## The search for a specified minimum direct gap among crystals of space group Cm that contain oxygen

Which of 9 crystals of space group Cm that contain oxygen has a minimum direct gap of 1.563 eV, to within 0.060 eV? To answer this, the minimum direct gap is calculated for one candidate at a time, with HSE06@PBE in GPAW 26.7.0. The geometries were not relaxed with the method used here but beforehand with rev-vdW-DF2. For each candidate we already know the mean atomic mass, as listed below.

| candidate | mean atomic mass (u) |
|---|---|
| CaSn3O4 | 58 |
| GeSn7O8 | 64 |
| CdSn3O4 | 67 |
| ZnSn3O4 | 61 |
| SrSn3O4 | 63 |
| MgSn3O4 | 56 |
| ZnGeO2 | 43 |
| BaSn3O4 | 70 |
| MgGeSn2O4 | 50 |

The choice is guided by earlier results for crystals of space group Cm that contain oxygen, in which those with a higher mean atomic mass mostly have a smaller minimum direct gap.

We start with MgSn3O4. Its minimum direct gap is 2.122 eV. That is too high, so the next candidate is a crystal with a higher mean atomic mass: BaSn3O4, whose mean atomic mass is 70 u. It gives 1.489 eV. The last two results, taken on a straight line, point to a mean atomic mass of about 68 u. We therefore take CdSn3O4, whose mean atomic mass of 67 u is nearest, and obtain 1.634 eV. At this point the search stops. To fit, a crystal would need a mean atomic mass somewhere between 67 u and 70 u, as the rule behind the search and the values obtained so far suggest. None of the untried candidates has a mean atomic mass in that interval. The nearest value was 1.634 eV, for CdSn3O4.